### Locating the share of P replaced by Sb at which ZnGeP2 (I-42d) attains a target formation energy

We determine the share of P replaced by Sb at which the formation energy of ZnGeP2 (I-42d) reaches −0.29 eV/atom to within 0.01 eV/atom, using r2SCAN calculations in the unnamed plane-wave code. The search is restricted to the discrete settings 0, 25, 50, 75 and 100 %.

Starting at 100 %, we obtain −0.05 eV/atom.

The starting setting lay at the end of the available range and produced a value that was too high. Only settings on one side are thus admissible, and 50 %, tested next, gives −0.10 eV/atom.

The last step went the right way but stopped short of the target, so 0 % is tried next, returning −0.29 eV/atom.

This value meets the target within the tolerance, and no further calculations are required.

The runs described above are listed below in the order in which they were carried out.

| share replaced (%) | formation energy (eV/atom) |
|---|---|
| 100 | −0.05 |
| 50 | −0.10 |
| 0 | −0.29 |